We look for a crystal with a maximum zone-centre phonon frequency without LO shift of 377.5 cm⁻¹ within 10.0 cm⁻¹ among 10 crystals of space group Amm2. Each candidate gets its own PET-MAD-S 1.6 calculation in UPET.

For each candidate, the mean atomic mass is already known:

```
candidate  mean atomic mass (u)
Cu3SeC                       56
Pb4Bi2PN                    161
Al4As3P                      45
Ta2WMo3                     139
TiVSi4                       35
Al3InSb4                     85
Y2Mg3Zn5                     58
SiGe7                        67
Hf2TiMoN2                    88
MgZnH3F                      19
```

To choose candidates, we use a trend from earlier results: among crystals of space group Amm2, a higher mean atomic mass mostly comes with a lower maximum zone-centre phonon frequency without LO shift.

The first candidate is TiVSi4, and its maximum zone-centre phonon frequency without LO shift comes out as 475.3 cm⁻¹.

The value lies above the target, so the next candidate has a higher mean atomic mass: Al4As3P at 45 u, giving 394.7 cm⁻¹.

A straight line through the last two results places the target at a mean atomic mass of about 47 u. Among the remaining candidates, Cu3SeC comes nearest, with 56 u, and gives 583.5 cm⁻¹.

This result for Cu3SeC departs from the target despite its mean atomic mass, so the rule of thumb has limits. The search goes on. We need a higher mean atomic mass and take Al3InSb4, with 85 u. It returns 320.4 cm⁻¹.

Too low, so we turn to a lower mean atomic mass and pick SiGe7 (67 u). The result is 378.1 cm⁻¹.

That matches the target 377.5 cm⁻¹ within the tolerance, and the search stops at this crystal after five runs.